# The pressure at which Al (fcc) reaches a chosen mean nearest-neighbour distance

At which pressure does the mean nearest-neighbour distance of Al (fcc) come to 2.75 Å, within 0.01 Å? This is determined here with r2SCAN calculations carried out in the unnamed code. For this question, the available settings are 0, 3, 6, 9 and 12 GPa. Runs at any setting in between cannot be made.

The initial run is made at 0 GPa and gives 2.83 Å.

Pressure usually brings the atoms closer together, as is known from physics. With the current value too high, this fixes the side on which the next setting lies, and 6 GPa was therefore run. Its result was 2.77 Å.

A straight line through the last two results reaches the target at about 8.0 GPa. The nearest available setting is 9 GPa, which gives 2.75 Å.

With this result the target of 2.75 Å is met within the tolerance, and the search ends.